## Searching films with (11-20) faces for a wanted ionisation energy

Among 12 films with (11-20) faces, I searched for one with an ionisation energy of 5.00 eV, to within 0.06 eV, calculating candidates one by one with PBEsol in GPAW. Before these calculations I relaxed the structures with PBE. I list the band gap of each candidate here, as known from earlier calculations.

```
candidate	crystal structure	film	band gap (eV)
ZnCdSe2(11-20)	P3m1	6.3 Å	1.835
Mg4SiGe(11-20)	R-3m	9.0 Å	0.411
Al2GaAsP2(11-20)	P3m1	7.9 Å	1.196
GaAuAsP(11-20)	R3m	5.8 Å	0.269
ZnS(11-20)	wurtzite	7.7 Å	2.564
GeSn2C(11-20)	R3m	4.0 Å	0.458
GaAuTe2(11-20)	R3m	6.8 Å	0.246
GaInSbP(11-20)	R3m	6.4 Å	0.235
ScAlAs2(11-20)	R-3m	3.8 Å	0.862
HgZnTe2(11-20)	P3m1	4.5 Å	2.023
InN(11-20)	–	7 Å, In at the surface	0.516
Ga2AsP(11-20)	P3m1	5.9 Å	0.934
```

The choice is guided by earlier results for films with (11-20) faces, where a larger band gap has mostly come with a higher ionisation energy.

1. The first run, on HgZnTe2(11-20), gives 5.53 eV.
2. That is too high, so I take a crystal with a smaller band gap: Al2GaAsP2(11-20), with 1.196 eV. It gives 5.49 eV.
3. To bring the value down I go to a smaller band gap: InN(11-20) at 0.516 eV gives 5.44 eV.
4. Too high, so I move to a smaller band gap and pick GaInSbP(11-20) (0.235 eV). The result is 4.85 eV.
5. The last two results define a straight line that reaches the target at a band gap of about 0.306 eV. Of the candidates not yet calculated, GaAuAsP(11-20) (0.269 eV) is closest, and its result is 5.08 eV.
6. The result is too high. Next is GaAuTe2(11-20), whose band gap is smaller at 0.246 eV, and it gives 4.88 eV.

After six runs, I have not found a suitable crystal. The results and the search rule place the wanted band gap between 0.246 eV and 0.269 eV, and no remaining candidate lies there. GaAuAsP(11-20) came closest, with 5.08 eV.